# Searching tellurium-doped crystals for a crystal with a chosen maximum gap near the Fermi level

Which of 8 tellurium-doped crystals has a maximum gap near the Fermi level of 0.454 eV, within 0.030 eV? To find out, the maximum gap near the Fermi level is calculated with PBE+D3(BJ) in the unnamed code, one candidate at a time. Earlier calculations already provide the change in volume per atom of each candidate, listed in the table below.

| candidate | crystal structure | defect | change in volume (%) |
|---|---|---|---|
| ZrS2 | CdI2 type | Te-doped, cell of 27 atoms | 2.6 |
| ZrHfBr8 | P2 | Te-doped, cell of 40 atoms | 0.6 |
| Ga3InSe4 | P3m1 | Te-doped, cell of 32 atoms | 1.4 |
| SnSeS | P2/m | Te-doped, cell of 24 atoms | 1.7 |
| WMoSe2S2 | P3m1 | Te-doped, cell of 48 atoms | 0.8 |
| AgBiP2Se6 | R-3 | Te-doped, cell of 40 atoms | 0.8 |
| WSeS | C2/m | Te-doped, cell of 24 atoms | 1.7 |
| ScCl3 | R-3 | Te-doped, +1.5% biaxial strain in the (0001) plane, cell of 32 atoms | 1.4 |

In earlier calculations on tellurium-doped crystals, a larger change in volume per atom has mostly been accompanied by a smaller maximum gap near the Fermi level, which gives the search a sensible direction. The search starts with Te-doped SnSeS, which gives 0.497 eV. That is too high, so the next candidate should have a larger change in volume per atom: Te-doped ZrS2, with 2.6 %. It gives 0.466 eV. The result sits close enough to the target to settle the matter, and the search ends with this crystal after two runs.